### Data on MgCl2 (R-3m): density versus pressure

At which pressure does the density of MgCl2 (R-3m) come to 2.57 g/cm³, within 0.01 g/cm³? The question was answered with BLYP+D3(BJ) calculations carried out in SIESTA 5.4.2. Runs are available at 0, 1, 2 and 4 GPa and at no other settings, which means the setting in question can only be one of these.

The search begins at 0 GPa, where the result is 2.43 g/cm³. It is known that pressure raises the density. With the current value too low, this pointed the search toward 2 GPa, and the run there gave 2.57 g/cm³. The result is within the tolerance of the target, which concludes the search.